The target is a density of 8.73 g/cm³ for HfCoNiSi2 (Cccm), with a tolerance of 0.02 g/cm³. The setting varied is biaxial strain in the (001) plane, and each point is calculated with MACE-MPA-0 in MACE. No settings other than -1.2, 0, +1.2 and +2.4 % can be run.

A first calculation at 0 % returns 8.62 g/cm³. The value so far is too low. Since stretching a crystal usually lowers its density, the next run uses -1.2 %, which gives 8.74 g/cm³. This meets the target within the tolerance, which ends the search.